**Search for the shear strain between [110] and [001] that gives Ba3ZrTi2O9 (P4/mmm) the wanted minimum direct gap**

The aim is to find the shear strain between [110] and [001] at which Ba3ZrTi2O9 (P4/mmm) has a minimum direct gap of 3.27 eV (within 0.01 eV), using HSE06 calculations carried out with VASP. Structural relaxation had been carried out separately with r2SCAN, prior to the calculations reported here. Only the settings 0, +1.5, +3 and +4.5 % were accessible in the calculations.

The first run, at 0 %, gives 3.34 eV.

Here the opening run sat at a limit of the range and came out too high. The search therefore turns to the remaining side, where +3 % gives 3.27 eV.

The result meets the target of 3.27 eV within the tolerance, which ends the search.